Which of 14 crystals of three elements reaches a band gap of 0.243 eV, within 0.060 eV? PBE+D3 calculations in CP2K 2026.2 test one candidate at a time.

Each candidate's formation energy, taken from earlier calculations:

| candidate | formation energy (eV/atom) |
|---|---|
| K5AgSe3 (P-62m) | -0.87 |
| SnSeS (P2_1/m) | -0.37 |
| Zn5SnS6 (P3m1) | -0.78 |
| Al4As3P (Cm) | -0.51 |
| TeSO6 (R-3) | -0.50 |
| LiGaS2 (P-3m1) | -1.03 |
| CdHgI4 (P-4m2) | -0.72 |
| AlBAs2 (P3m1) | -0.02 |
| GeSn3C2 (Cm) | 0.81 |
| GaAlSb2 (P4/mmm) | 0.03 |
| Zn5PbS6 (P3m1) | -0.80 |
| Zn2HgSe3 (Immm) | -0.32 |
| Sn3Te2S4 (P3m1) | -0.26 |
| SnCO4 (P2_1) | -1.10 |

Among crystals of three elements, those whose formation energy is higher have mostly shown a smaller band gap in earlier results. The search uses this as a guide. First candidate: LiGaS2, with a band gap of 1.419 eV. This is too high. The next candidate should have a higher formation energy. AlBAs2, at -0.02 eV/atom, gives 0.251 eV. This crystal fits the target, so the search stops here.